Calculations with PBEsol in VASP 6.6.1 were used to find the biaxial strain in the (0001) plane giving GaInAsP (R3m) an in-plane stress of -0.6 GPa, within 0.1 GPa. Only the settings -1, -0.5, +0.5 and +1 % were available for the runs.

A first run at +1 % gave 1.3 GPa.

The result up to this point was too high, and more stretching needs more tensile stress. The search therefore went on with -0.5 %, which gave -0.7 GPa. The result fell within the tolerance, and no further runs were needed.